### YSc2N3 (P4/mmm): finding the biaxial strain in the (100) plane that gives the wanted density

The question is at what biaxial strain in the (100) plane the density of YSc2N3 (P4/mmm) reaches 4.87 g/cm³, to within 0.01 g/cm³. It is answered by calculations with PBEsol in GPAW 26.7.0. The set-up allows -1.5, -0.75, 0, +0.75 and +1.5 % only, so any answer has to come from one of these.

The first run, at 0 %, gives 4.99 g/cm³. Because stretching a crystal usually lowers its density, and the current value is too high, +0.75 % is the setting to try next. It gives 4.93 g/cm³. On a straight line through the last two results, the target would lie at about +1.50 %. The nearest setting to hand is +1.5 %. It gives 4.87 g/cm³. Inside the tolerance, so no further runs are needed. Three runs in all.